We want to know the strain along [001] under uniaxial stress for which the volume per atom of ZnCu2GeS4 (I-42m) comes to 18.407 Å³ within 0.009 Å³. Calculations with PBEsol, carried out in GPAW, will tell us. You are limited to the settings 0, +1, +2 and +3 %, and no runs can be made at values in between.

At 0 %, where we start, the calculation gives 18.305 Å³. Since the value is too low and stretching a crystal usually gives it more volume, there is no need to test settings on the other side. The next run, at +1 %, produces 18.348 Å³. The linear estimate based on the last two runs is about +2.4 %. Since +2 % is the nearest setting we have, we run there and find 18.391 Å³. That moved us towards the target without reaching it, so the next run is further on, at +3 %. It gives 18.434 Å³. Since +2 % and +3 % are neighbouring settings and neither of their results comes within the tolerance of the target, there is nothing left to try, even though the target of 18.407 Å³ lies between them. We therefore record +2 %, with 18.391 Å³, as the closest setting, and note that linear interpolation puts the target at about +2.4 %.